A maximum zone-centre phonon frequency without LO shift of 623.46 cm⁻¹, within 20.00 cm⁻¹, is sought among 12 crystals that contain niobium. Candidates are calculated one after another with PBE in SIESTA.

For each candidate, the mean nearest-neighbour distance was calculated earlier. These values appear below.

\begin{tabular}{lr}
\hline
candidate & mean nearest-neighbour distance (Å) \\
\hline
TaNbC2 (P-3m1) & 2.24 \\
Ta3Nb (Fm-3m) & 2.87 \\
KNbO3 (P4mm) & 2.11 \\
Ba2LaNbO6 (C2/m) & 2.20 \\
KNbO3 (cubic perovskite) & 2.18 \\
NbPS4 (I-4) & 2.21 \\
TaNbN2 (P-6) & 2.09 \\
NbNiSi (half-Heusler) & 2.46 \\
NbMoN2 (P-6m2) & 2.20 \\
Na2TaNbO6 (R-3) & 2.09 \\
Li4TiNb3 (Im-3m) & 2.71 \\
ScNbFe2Mo2 (Imm2) & 2.64 \\
\hline
\end{tabular}

Earlier results for crystals that contain niobium suggest a rule. A larger mean nearest-neighbour distance mostly comes with a lower maximum zone-centre phonon frequency without LO shift. Candidates were chosen with this in mind.

The search begins with Na2TaNbO6, which gives 903.34 cm⁻¹.

This lies above the target. A larger mean nearest-neighbour distance is needed. NbNiSi has 2.46 Å and gives 304.32 cm⁻¹.

From the last two results, a linear estimate gives a mean nearest-neighbour distance of about 2.26 Å. The next candidate is TaNbC2, with 2.24 Å. It gives 607.86 cm⁻¹.

The value for TaNbC2 is 607.86 cm⁻¹, which meets the target of 623.46 cm⁻¹. Three runs were needed.